Target: a surface energy of 1.430 J/m², within 0.080 J/m². Candidates: 13 films with (11-20) faces. Each is calculated with PBEsol in VASP 6.6.1, one at a time. The mean nearest-neighbour distance of each candidate is known from earlier calculations:

```
candidate	crystal structure	film	mean nearest-neighbour distance (Å)
LaHg2(11-20)	P6/mmm	7.5 Å	3.06
YB2(11-20)	P6/mmm	8.2 Å	2.04
GaBSb2(11-20)	P3m1	6.0 Å	2.23
Bi4Te3(11-20)	R-3m	11.2 Å	3.01
AlAgO2(11-20)	R-3m	7.2 Å	1.89
Ag2BrCl(11-20)	R-3m	3.9 Å	2.51
BiSb3(11-20)	R3m	8.8 Å	2.92
ZrSiC2(11-20)	R3m	8.2 Å	1.94
Al3In2As2P3(11-20)	R3m	6.1 Å	2.40
FeCoNi(11-20)	P3m1	4.9 Å	2.37
HfSiC2(11-20)	P6_3mc	8.4 Å	1.91
CdPbTeS(11-20)	R3m	4.2 Å	2.61
Y2CoAgSb2(11-20)	R3m	9.1 Å	2.65
```

Earlier results for films with (11-20) faces show that those with a larger mean nearest-neighbour distance mostly have a lower surface energy. This guides the choice. First candidate: Ag2BrCl(11-20). Result: 0.260 J/m². To bring the value up, a crystal with a smaller mean nearest-neighbour distance is chosen. This is AlAgO2(11-20) (1.89 Å), which gives 1.397 J/m². This meets the target of 1.430 J/m². The search ends here.